Search for a target band gap among crystals that contain aluminium

The search covers 17 crystals that contain aluminium, with the goal of a band gap of 1.80 eV to within 0.10 eV. Candidates are calculated one by one with PBE as implemented in ABINIT.

The following table summarizes the formation energy of the candidates, as obtained in earlier calculations.

| candidate | formation energy (eV/atom) |
|---|---|
| Al2PN (R3m) | -0.669 |
| AlInO3 (P6_3/mmc) | -2.215 |
| TiTaAl9W (Fmm2) | -0.300 |
| AlP (WC type) | -0.151 |
| Y3Al3Ga2N8 (P3m1) | -1.009 |
| AlH3 (R-3c) | -0.004 |
| Al2GaP3 (I-4m2) | -0.566 |
| Al3SbAs2 (P3m1) | -0.351 |
| Al4Pt3Rh (R3) | -1.004 |
| AlInS3 (R3c) | -0.754 |
| TaAlO4 (P2/c) | -2.899 |
| Al4As3P (P3m1) | -0.515 |
| AlB5P6 (Cm) | -0.293 |
| YAlO3 (cubic perovskite) | -3.159 |
| Al2CO (P-6m2) | -1.204 |
| Y2AlBN4 (Cm) | -1.045 |
| CaTiAl2O6 (I-42m) | -2.811 |

For crystals that contain aluminium, earlier results show a general trend: where the formation energy is higher, the band gap is mostly smaller. This trend guides the choice.

For the first candidate, TiTaAl9W, the calculated band gap is 0.00 eV.

Because the last result is too low, the search moves to a crystal with a lower formation energy, namely Al2CO (-1.204 eV/atom). The result is 1.78 eV.

That result is within the tolerance, so this is the crystal that was sought.